## Finding the thickness of a film with (001) faces at which AlN (rock salt) reaches a target ionisation energy

Here the task is to tune the thickness of a film with (001) faces until the ionisation energy of AlN (rock salt) is 4.790 eV, within 0.005 eV. The runs are done with PBE in VASP. The settings you can choose from are 6.1, 8.1, 10.1 and 12.2 Å, and nothing in between can be run.

At 8.1 Å, the first calculation gives 4.849 eV. That is too high. One run does not show which way to go, so the second run is at 6.1 Å. It gives 4.893 eV.

The result moved away from the target, so we switch sides and calculate at 12.2 Å. It gives 4.789 eV. That meets the target of 4.790 eV within the tolerance, and the search ends.

The table gives the complete set of runs described above, from first to last.

| thickness (Å) | ionisation energy (eV) |
|---|---|
| 8.1 | 4.849 |
| 6.1 | 4.893 |
| 12.2 | 4.789 |